# Mean nearest-neighbour distance of ZnCdSeS (Pmm2) as a function of strain along [010] under uniaxial stress

At what strain along [010] under uniaxial stress does the mean nearest-neighbour distance of ZnCdSeS (Pmm2) come to 2.4265 Å, to within 0.0005 Å? I looked for it with PBEsol, run in VASP 6.6.1. The runs are limited to 0, +1.2, +2.4 and +3.6 %.

Starting at 0 %, I got 2.4201 Å. Right now the value is too low. Since stretching a crystal usually moves its atoms apart, I moved to +1.2 %. The value there is 2.4232 Å.

Drawing a straight line through the last two points puts the target near +2.5 %. The nearest setting I can use is +2.4 %. It gives 2.4265 Å. This is close enough to 2.4265 Å. The search ends after three runs.

Below are all the runs I just described, in the order they were made.

```
strain (%),mean nearest-neighbour distance (Å)
0,2.4201
1.2,2.4232
2.4,2.4265
```